We search 11 crystals of space group P3m1 for a maximum zone-centre phonon frequency without LO shift of 298 cm⁻¹, within 20 cm⁻¹, calculating one candidate at a time with PET-OMat-S in UPET.

For each candidate, the bulk modulus is already known from previous calculations:

```
candidate   bulk modulus (GPa)
Hf3Nb3CN5                262.2
Hf5Ti3C4                 135.7
Ge2SnPb3C2                48.8
AlInB4N6                 241.2
NiPdGe                   108.3
Zn4TeSe2S                 53.4
Mg3Zn5SeS7                60.8
AlGaBiP                   48.3
TaWMoP3                  212.3
VW2CN2                   341.5
TiMoGe                   120.5
```

Within crystals of space group P3m1, earlier results link a higher bulk modulus to a higher maximum zone-centre phonon frequency without LO shift in most cases. This points the search to the next candidate.

The calculation for NiPdGe, the first candidate, gives 254 cm⁻¹. Since the value falls short of the target, TiMoGe follows, with a higher bulk modulus of 120.5 GPa. It yields 313 cm⁻¹. The search stops here, since this crystal meets the requirement. It took two runs.